### Pressure as a route to a target mean nearest-neighbour distance in TiMoS4 (P-6m2)

The question here is the pressure at which TiMoS4 (P-6m2) attains a mean nearest-neighbour distance of 2.3894 Å, within 0.0010 Å, and it is answered by calculations with LDA in CP2K. Runs could be performed at 0, 2, 4 and 6 GPa and at no other settings.

The first run, at 6 GPa, gives 2.3678 Å. Here the value was too low, and pressure usually brings the atoms closer together. The next setting chosen on that basis was 2 GPa, giving 2.3817 Å. Drawing a straight line through the last two results puts the target near -0.2 GPa, so the next run is at 0 GPa, the closest setting available. It gives 2.3895 Å. That result is within the tolerance, and no further runs were needed.